# Crystals of space group R3m: screening by volume per atom

Using PBEsol in Quantum ESPRESSO, candidates from 10 crystals of space group R3m are calculated one after the other until one has a volume per atom within 0.80 Å³ of 9.45 Å³.

The mean atomic mass of each candidate is already known and is listed below.

```
candidate,mean atomic mass (u)
HfSi4Ge4C,59
MgCd4Te2Se3,97
Si9Ge,33
Pb5Se4S,138
Si9Sn5,60
Mg2AuN,65
Hg5TeSeS3,131
MgO,20
Ti2NbVN4,37
TaVMoC2,70
```

Within crystals of space group R3m, earlier results mostly pair a higher mean atomic mass with a larger volume per atom. The selection follows this. The search starts with Mg2AuN, whose volume per atom comes out at 14.18 Å³. With the value too high, Ti2NbVN4 comes next for its lower mean atomic mass of 37 u, and it gives 9.39 Å³. That matches the target within tolerance, and the search ends with this crystal.